## Finding the strain along [001] under uniaxial stress that gives BaBiO3 (C2/m) a chosen density

Calculations with r2SCAN in VASP 6.6.1 are used to find the strain along [001] under uniaxial stress at which BaBiO3 (C2/m) has a density of 7.864 g/cm³. A deviation of up to 0.008 g/cm³ is accepted. Only 0, +1.5, +3 and +4.5 % are possible as settings for the runs.

At 0 %, the first value is 7.880 g/cm³.

The current result is too high, and stretching a crystal usually lowers its density. The search therefore continues with +1.5 %, which gives 7.838 g/cm³.

The search ends without a match. Between 0 % and +1.5 %, two adjacent settings, the result passes 7.864 g/cm³, yet neither lands within the tolerance. 0 % comes closest, giving 7.880 g/cm³. Interpolating linearly between them gives a setting of about +0.6 %.